## Finding the pressure that gives LuYAl2O6 (P-3m1) the wanted lattice parameter a

For LuYAl2O6 (P-3m1), the lattice parameter a should come to 3.3020 Å, within 0.0050 Å, and the task is to find the pressure that does this. Calculations are made with PET-OMat-S+D3(BJ) in UPET. Runs are possible only at the following settings: 0, 5, 10 and 20 GPa.

Starting at 0 GPa, the calculation gives 3.4101 Å. So far the result is too high. It is known that pressure usually shortens the lattice parameters. That points to 5 GPa as the next setting, and it gives 3.3784 Å.

From the last two runs, a linear estimate gives 17.1 GPa. The closest setting available is 20 GPa, and it gives 3.3011 Å. That is close enough to the target of 3.3020 Å, and the search stops after three runs.